This part of the data set asks at which pressure the lattice parameter a of CaF2 (fluorite) reaches 5.4442 Å, within 0.0100 Å. The answer comes from calculations with LAK in VASP. Within this data set, results can only be looked up at 0, 4, 8 and 16 GPa.

Starting at 4 GPa, the calculation gives 5.3750 Å. At this point the value is too low. The search continues on the side given by the fact that pressure usually shortens the lattice parameters, which leads to 0 GPa and a result of 5.4382 Å. That lies close enough to the target of 5.4442 Å, so no further runs are needed.